# NbN (WC type): adjusting the pressure to obtain a set density

The aim of this part was to find the pressure at which the density of NbN (WC type) reached 8.53 g/cm³, within 0.01 g/cm³. To answer this, calculations were run with PBEsol in VASP. Calculations could be done only for the settings 0, 4, 8 and 12 GPa, and no values between or beyond these were available.

The first setting tried was 0 GPa, and the result was 8.34 g/cm³. At this point the value was too low. From physics, pressure raises the density. Following this, 4 GPa was run next and gave 8.44 g/cm³. A linear estimate from the last two runs put the target at about 7.6 GPa. The closest setting available was 8 GPa, and the run there gave 8.53 g/cm³. The result was within the tolerance, and the search ended here after three runs.